Among 14 crystals that contain aluminium, a crystal with a transverse speed of sound within 0.070 km/s of 4.455 km/s is sought. Each candidate is calculated in turn with MACE-MPA-0, using MACE.

The following table gives each candidate with its mean nearest-neighbour distance, taken from earlier calculations.

| candidate | structure | mean nearest-neighbour distance (Å) |
|---|---|---|
| AlFeO3 | R3c | 1.92 |
| TiAl2Ag | P4/mmm | 2.79 |
| AlGaMo6 | Pm-3 | 2.55 |
| La3Al2CoO9 | P4/mmm | 2.07 |
| TiAl6Co | P-6m2 | 2.50 |
| AlInCoRu | P4mm | 2.60 |
| Al5SbP4 | I-4 | 2.41 |
| Ti4AlAsC2 | P-6m2 | 2.28 |
| Al2InAs3 | P3m1 | 2.50 |
| TaAlCo5Ru | Pmm2 | 2.53 |
| Al3Pt | Cu3Au type | 2.75 |
| Al3P2N | Pm | 2.11 |
| ZrAlNi2 | P6_3/mmc | 2.52 |
| La4Al3GaO12 | R-3 | 2.04 |

Earlier results for crystals that contain aluminium show that those with a larger mean nearest-neighbour distance mostly have a lower transverse speed of sound. This trend guides the choice of candidates.

1. Starting with Ti4AlAsC2, the result is 4.273 km/s.
2. This lies below the target. With its smaller mean nearest-neighbour distance of 2.11 Å, Al3P2N is calculated next and gives 4.251 km/s.
3. Contrary to the rule of thumb, Al3P2N lies further from the target. The mean nearest-neighbour distance alone does not decide the result, and the search goes on. Being below the target, this calls for a smaller mean nearest-neighbour distance. La4Al3GaO12, at 2.04 Å, gives 3.859 km/s.
4. Against the rule of thumb, the value for La4Al3GaO12 departs from the target. The mean nearest-neighbour distance is therefore only a partial guide, and the search continues. Being below the target, this calls for a smaller mean nearest-neighbour distance. AlFeO3, at 1.92 Å, gives 4.448 km/s.

This crystal meets the target of 4.455 km/s within the tolerance, and the search stops.